**Finding a given bulk modulus among crystals of space group Cm that contain silicon**

The aim is to identify, among 11 crystals of space group Cm that contain silicon, a crystal with a bulk modulus of 169.5 GPa within 5.0 GPa, calculating the bulk modulus of one candidate after another with PET-OMat-S in UPET.

For each candidate the formation energy is already known from earlier calculations, and these values are collected in the following table.

```
candidate      formation energy (eV/atom)
TiTaSiGe                            −0.34
TaW3Si7Ge                           −0.30
CoNi2Pt4IrSi8                       −0.61
Si5Sn2C3                             0.29
Si6GeSn2C3                           0.35
Ni7IrSi8                            −0.51
Co3SiSn3                            −0.11
SiGe11                               0.01
Si2Ge2PbC                            0.45
Si3Ge5SnPb                           0.12
Si2Ge3Sn5                            0.08
```

Earlier results for crystals of space group Cm that contain silicon show that those with a higher formation energy mostly have a lower bulk modulus, and this guides the choice of candidates.

The calculation for SiGe11, the first candidate, yields a bulk modulus of 57.7 GPa. That is too low, so a crystal with a lower formation energy is chosen next: CoNi2Pt4IrSi8, whose formation energy is −0.61 eV/atom. It gives 180.7 GPa. Following a straight line through the last two results, the target should lie at a formation energy of about −0.55 eV/atom. The nearest candidate still available is Ni7IrSi8, with −0.51 eV/atom, and it gives 170.5 GPa. The value is close enough to the target of 169.5 GPa, so the search ends with this crystal.